A prescribed density for Zr2HfNbO8 (I-4) and the strain along [001] under uniaxial stress required to reach it

The following question is considered: at which strain along [001] under uniaxial stress is a density of 7.04 g/cm³ obtained for Zr2HfNbO8 (I-4), within 0.01 g/cm³? It is answered by calculations with MACE-MPA-0 in MACE. The settings open to calculation are restricted to -3, -2, -1 and 0 %.

The starting point is −2 %, for which 7.09 g/cm³ is found. The value obtained so far is too high. Since stretching a crystal usually lowers its density, the next run is made at −1 %, which gives 7.04 g/cm³. The deviation from the target of 7.04 g/cm³ is within the tolerance, so the search stops here, after two runs in all.